Reaching a chosen lattice parameter c in ZrZnAgC2 (I-4m2) by adjusting pressure

Our aim is to tune the pressure until the lattice parameter c of ZrZnAgC2 (I-4m2) equals 11.2179 Å within 0.0100 Å, with every step computed using PBEsol in GPAW. A run is possible at each of 0, 1.5, 3 and 6 GPa, and these are the only settings we can use.

At 0 GPa, the initial run gives a value of 11.4417 Å. The result up to this point is too high. It is known that pressure usually shortens the lattice parameters, so the setting has to be shifted accordingly, and with 1.5 GPa the calculation gives 11.3816 Å.

A linear estimate from the last two runs places the target at roughly 5.6 GPa, so the next run is at the nearest available setting, 6 GPa. It gives 11.2237 Å. Since this is within the tolerance, no further runs are needed, and the search ends after three runs.